# Screening crystals that contain fluorine for a target minimum direct gap

We search 11 crystals that contain fluorine for a crystal with a minimum direct gap of 1.24 eV, accepting deviations up to 0.30 eV. Each candidate is calculated separately with r2SCAN in VASP. The structures used here were not relaxed in the present calculations but had previously been relaxed with PBEsol. For every candidate the mean atomic mass is known in advance, and it is given in the table below.

| candidate | mean atomic mass (u) |
|---|---|
| BaCdBiF (P4/nmm) | 119 |
| Sr2SbF (P4/mmm) | 79 |
| LuOF (R-3m) | 70 |
| As4N3F3 (C2/m) | 40 |
| NaLi4F5 (I4/mmm) | 15 |
| Li4AgF5 (I4/mmm) | 23 |
| BeF2 (P3_121) | 16 |
| BaSrF4 (P4/mmm) | 50 |
| KNaGeF6 (F-43m) | 28 |
| LiHF2 (I4/mcm) | 11 |
| NiF2 (rutile) | 32 |

Earlier results for crystals that contain fluorine show that those with a higher mean atomic mass mostly have a smaller minimum direct gap, and this guides the choice of the next candidate.

The first candidate is Sr2SbF, for which the minimum direct gap comes out as 0.28 eV. This is too low, so the next candidate should have a lower mean atomic mass. We choose BaSrF4, whose mean atomic mass is 50 u, and obtain 7.33 eV. By a straight line through the last two results, the target lies near a mean atomic mass of 75 u. LuOF comes closest among the rest (70 u) and gives 4.17 eV. The search ends here without a match. Judging from the results so far and the rule that guided the selection, the sought crystal should have a mean atomic mass between 70 u and 79 u, yet none of the untried candidates falls within that interval. The closest result was that of Sr2SbF, with 0.28 eV.